Selecting from crystals of space group C222 a crystal with a wanted formation energy

Which of these 16 crystals of space group C222 reaches a formation energy of -2.95 eV/atom, within 0.10 eV/atom? Candidates are calculated singly with PBEsol in Quantum ESPRESSO 7.5.

Below, mean nearest-neighbour distance for each candidate, taken from earlier calculations.

```
candidate      mean nearest-neighbour distance (Å)
Ta2MoSi6                                      2.55
Zr2HfTiO8                                     2.00
AgAuSn8                                       2.86
In6AsP5                                       2.55
Ge2BiSb3S8                                    2.67
Li2TaNb3In2N8                                 2.14
Y2Sc5GaN8                                     2.24
HfSi2O6                                       1.65
Cs3Zr3CuAu2N6                                 2.32
Nb2CrSi6                                      2.50
HfTi2TaSi4Ge4                                 2.58
Ga6AsP5                                       2.36
Si2SnO6                                       1.65
Ti3WO8                                        1.94
W2MoSi6                                       2.56
NbV2Si6                                       2.49
```

Guide: in earlier results for crystals of space group C222, the formation energy is mostly higher where the mean nearest-neighbour distance is larger.

The search begins with Ta2MoSi6, giving -0.57 eV/atom. Since the value is too high, Ti3WO8 follows, its mean nearest-neighbour distance being smaller at 1.94 Å. It yields -2.80 eV/atom. To bring the value down, we choose a smaller mean nearest-neighbour distance. HfSi2O6 has 1.65 Å and gives -3.01 eV/atom. This is the one looked for. It agrees with -2.95 eV/atom within the tolerance.